This search looked among 12 crystals that contain lutetium for one with a band gap of 3.16 eV, within 0.20 eV, calculating one candidate after another with r2SCAN in the unnamed plane-wave code. Earlier calculations had already given the mean nearest-neighbour distance of every candidate. These values are listed below.

```json
[
  {"candidate": "Lu2Ni3Si5 (Ibam)", "mean nearest-neighbour distance (Å)": 2.366},
  {"candidate": "Lu2Zn17 (R-3m)", "mean nearest-neighbour distance (Å)": 2.577},
  {"candidate": "LuCuO2 (R-3m)", "mean nearest-neighbour distance (Å)": 1.919},
  {"candidate": "La3LuAl4O12 (Im-3m)", "mean nearest-neighbour distance (Å)": 2.032},
  {"candidate": "Lu2YN3 (Immm)", "mean nearest-neighbour distance (Å)": 2.374},
  {"candidate": "LuYSc2O6 (P4/mmm)", "mean nearest-neighbour distance (Å)": 2.149},
  {"candidate": "Lu2Ti2O7 (Fd-3m)", "mean nearest-neighbour distance (Å)": 2.008},
  {"candidate": "Lu2Sc6CN (Fm-3m)", "mean nearest-neighbour distance (Å)": 2.498},
  {"candidate": "Lu2O3 (C2/m)", "mean nearest-neighbour distance (Å)": 2.176},
  {"candidate": "La3LuO6 (Cm)", "mean nearest-neighbour distance (Å)": 2.305},
  {"candidate": "LuSe (rock salt)", "mean nearest-neighbour distance (Å)": 2.803},
  {"candidate": "LuYAl6O12 (P1)", "mean nearest-neighbour distance (Å)": 1.824}
]
```

Among crystals that contain lutetium, earlier results had shown that the band gap was mostly smaller where the mean nearest-neighbour distance was larger. The candidates were picked with this in mind.

1. First, Lu2Zn17 was calculated: 0.00 eV.
2. Since the value fell short of the target, LuYSc2O6, with its smaller mean nearest-neighbour distance of 2.149 Å, was taken next, giving 2.99 eV.

Its result matched 3.16 eV within the tolerance, which made it the crystal looked for.